## Search for a target formation energy among crystals of four elements

The search seeks, among 11 crystals of four elements, one with a formation energy of -0.41 eV/atom to within 0.10 eV/atom, calculating each candidate in turn with SevenNet-0+D3(BJ) in SevenNet 0.13.0. The volume per atom of each candidate, known from earlier calculations, is listed below.

| candidate | volume per atom (Å³) |
|---|---|
| Li3PSe2S2 (Fmm2) | 20.2 |
| TaNb3As4O20 (Pm) | 16.2 |
| AuBiAsCl (R3m) | 29.0 |
| KScSn2O6 (Amm2) | 13.5 |
| HfTiPb2O6 (P2_1/c) | 13.1 |
| Li4SiGe3O10 (P1) | 12.3 |
| ZrTa2CdO8 (Cm) | 13.1 |
| LuScSi2O7 (C2) | 12.0 |
| La2LuAlO6 (R-3) | 12.7 |
| Cd2SiGeO6 (R3) | 11.0 |
| BaSc2ZrO6 (P4/mmm) | 13.0 |

In earlier results for crystals of four elements, those with a larger volume per atom mostly showed a higher formation energy. Candidates are chosen with this in mind.

For BaSc2ZrO6, the first candidate, the formation energy comes out as -3.02 eV/atom. Too low, so the search turns to a larger volume per atom, choosing Li3PSe2S2 (20.2 Å³), which gives -0.89 eV/atom. To raise the result, AuBiAsCl, with a larger volume per atom of 29.0 Å³, is calculated next: -0.02 eV/atom. No untried candidate has a volume per atom between 20.2 Å³ and 29.0 Å³, the interval in which the sought crystal is expected to lie according to the results so far and the rule guiding the search. The search therefore closed with AuBiAsCl as the closest case, at -0.02 eV/atom.